For BP (zinc blende), the question is which pressure brings the band gap to 1.18 eV, within 0.01 eV. Runs with PBE in Quantum ESPRESSO settle it. We are restricted to the settings 0, 5, 10 and 20 GPa, since these are the only ones for which calculations can be run.

We begin at 0 GPa and obtain 1.26 eV. The first run used a setting at one end of the available range, and its value came out too high. Only the settings on one side of it therefore remain, and the next is 5 GPa, which gives 1.21 eV.

The last two runs, joined by a straight line, point to roughly 8.0 GPa. At 10 GPa, the nearest available setting, the result is 1.18 eV. This lies within the tolerance of the target, so the search ends after three runs.